# Searching crystals that contain silicon for a target maximum zone-centre phonon frequency without LO shift

The question is which of 11 crystals that contain silicon reaches a maximum zone-centre phonon frequency without LO shift of 202 cm⁻¹, with a tolerance of 20 cm⁻¹. PBE+D3(BJ) calculations in CP2K test one candidate at a time.

The table lists the mean nearest-neighbour distance for each candidate, taken from earlier calculations.

| candidate | structure | mean nearest-neighbour distance (Å) |
|---|---|---|
| SiC | wurtzite | 1.8771 |
| Ca2Hg3Si | R-3m | 3.0495 |
| Si4GeC3 | P-43m | 1.9889 |
| Ca2Si | Pnma | 3.0039 |
| Si3C | R3m | 2.0085 |
| SiAsCl | Ima2 | 2.3030 |
| SiGeO4 | Cmmm | 1.8158 |
| SiS2 | P4_2/nmc | 2.1543 |
| Ba3Si | P6_3/mcm | 3.2196 |
| CdSiAs2 | I-42d | 2.4421 |
| CaIn2Si2 | P4mm | 2.7823 |

Within crystals that contain silicon, mean nearest-neighbour distance and maximum zone-centre phonon frequency without LO shift mostly move in opposite directions in earlier results, with a larger mean nearest-neighbour distance giving a lower maximum zone-centre phonon frequency without LO shift. This guides which candidate comes next.

Calculated first, Ca2Hg3Si gives a maximum zone-centre phonon frequency without LO shift of 234 cm⁻¹.

That lies above the target. Choosing a larger mean nearest-neighbour distance leads to Ba3Si, at 3.2196 Å, which gives 194 cm⁻¹.

It is therefore the crystal that was sought, and no further candidates need checking.